### MoSi2 (I4/mmm): biaxial strain in the (001) plane required for a target phonon-limited resistivity at 300 K

At which biaxial strain in the (001) plane does the phonon-limited resistivity at 300 K of MoSi2 (I4/mmm) come to 14.91 μΩ cm, within 0.20 μΩ cm? This is determined with PBEsol in the unnamed plane-wave code. The accessible settings are limited to -2.4, -1.2, 0, +1.2 and +2.4 %.

We start at 0 %, which gives 14.32 μΩ cm.

This is too low, and one run does not show which way to go, so a second run is made at -2.4 %. It gives 12.30 μΩ cm.

A straight line through the last two runs reaches the target at about +0.7 %. The nearest available setting, +1.2 %, gives 15.27 μΩ cm.

Neither 0 % nor +1.2 %, which are neighbours among the available settings, gives a result within tolerance, although the target 14.91 μΩ cm lies between their results. Of the two, +1.2 % is closer, with 15.27 μΩ cm. A linear estimate places the target at about +0.7 %.